# The biaxial strain in the (100) plane needed for a chosen density in TiSi (Pnma)

The question is at which biaxial strain in the (100) plane the density of TiSi (Pnma) reaches 4.41 g/cm³, within 0.01 g/cm³. We answer it with LDA calculations in CP2K 2026.2. The available runs are at 0, +1, +2 and +3 % only.

At 0 % the result is 4.46 g/cm³. The current value is too high, and stretching a crystal usually lowers its density. So the next run uses +1 %. The result is 4.41 g/cm³. This is close enough to 4.41 g/cm³, within the tolerance. The search ends after two runs.